The question here concerns CaSe (rock salt): what biaxial strain in the plane normal to [001] brings its volume per atom to 26.56 Å³, give or take 0.09 Å³? Calculations with PBEsol, carried out in the unnamed plane-wave code, provide the answer. In answering it, we can draw only on calculations at -2, -0.5, 0, +1.5, +2.5 and +3 %, the settings at which runs are possible.

The first run, at 0 %, gives 25.26 Å³. The result up to this point is too low. It is known that stretching a crystal usually gives it more volume, so the setting has to be shifted accordingly, and with +2.5 % the calculation gives 26.33 Å³.

If the last two results are joined by a straight line, the target falls at about +3.04 %. The closest setting on offer is +3 %, which gives 26.55 Å³. Since this is within the tolerance, no further runs are needed, and the search ends after three runs.

For reference, every run discussed so far is collected in the following table, in the order in which it was carried out.

```
strain (%)	volume per atom (Å³)
0	25.26
2.5	26.33
3	26.55
```